**Matching a wanted effective hole mass within a set of crystals of four elements**

In this section, 11 crystals of four elements were searched for one with an effective hole mass of 0.53 mₑ to within 0.06 mₑ. The runs were made one after another with PBE in SIESTA. The atomic positions and cells had been relaxed with PBEsol before the present calculations were made. The minimum direct gap of each candidate was known from earlier calculations and is listed in the following table.

```json
[
  {"candidate": "MgZn2CdS4", "structure": "Amm2", "minimum direct gap (eV)": 2.2},
  {"candidate": "LaSc2InO6", "structure": "R32", "minimum direct gap (eV)": 2.3},
  {"candidate": "SrHfAl2O6", "structure": "I-42m", "minimum direct gap (eV)": 3.3},
  {"candidate": "LaScZnO4", "structure": "I4mm", "minimum direct gap (eV)": 1.7},
  {"candidate": "MgCdSeS", "structure": "R3m", "minimum direct gap (eV)": 1.9},
  {"candidate": "LaAl2BiO6", "structure": "R32", "minimum direct gap (eV)": 2.8},
  {"candidate": "ZrSnPb2O6", "structure": "I4mm", "minimum direct gap (eV)": 2.7},
  {"candidate": "Al2GaIn4P7", "structure": "R3m", "minimum direct gap (eV)": 1.0},
  {"candidate": "ZrPbBi2O6", "structure": "R32", "minimum direct gap (eV)": 1.1},
  {"candidate": "RbMg4ScAs4", "structure": "P2/m", "minimum direct gap (eV)": 0.6},
  {"candidate": "LuYTa2O8", "structure": "P2", "minimum direct gap (eV)": 4.4}
]
```

Previous results had indicated that, among crystals of four elements, a larger minimum direct gap usually meant a larger effective hole mass, and candidates were chosen with this in view.

Starting with SrHfAl2O6, the calculation gave 0.99 mₑ. Too high a value led to MgZn2CdS4, whose minimum direct gap of 2.2 eV was smaller. The calculation gave 0.53 mₑ. With this, the crystal in question had been found, and the search concluded.